# Results of the shear modulus search over crystals of space group P4/mmm

Which of the 12 crystals of space group P4/mmm has a shear modulus of 62 GPa, give or take 3 GPa? I checked one candidate at a time with MACE-MPA-0 calculations in MACE 0.3.16. From calculations done before, the mean nearest-neighbour distance of each candidate is as follows:

```
candidate   mean nearest-neighbour distance (Å)
Ba3ZrHf2O9                                2.279
TaNb2WC4                                  2.231
NiCu                                      2.516
BaSrBi5Sb                                 3.572
Al2Ni3Cu                                  2.467
ZrRu2Mo                                   2.744
Au6PdPt                                   2.905
Cs2InAuI6                                 3.199
BaSnTeO2                                  2.579
TaAl5CuW                                  2.648
CdPbS2                                    2.886
GaCo4Ni3                                  2.486
```

Among crystals of space group P4/mmm, a larger mean nearest-neighbour distance has mostly gone with a lower shear modulus in earlier results. That steered which candidate I picked next. I started with TaNb2WC4, which gave 177 GPa. Since the result was too high, I moved to a crystal with a larger mean nearest-neighbour distance, Cs2InAuI6 (3.199 Å), and got 8 GPa. Going by a straight line through the last two results, a mean nearest-neighbour distance of about 2.890 Å should hit the target. That made CdPbS2, with 2.886 Å, the next choice, and it gave 25 GPa. With the result too low, NiCu came next because of its smaller mean nearest-neighbour distance (2.516 Å). It gave 64 GPa. That puts it within the tolerance, so I stopped the search with this crystal.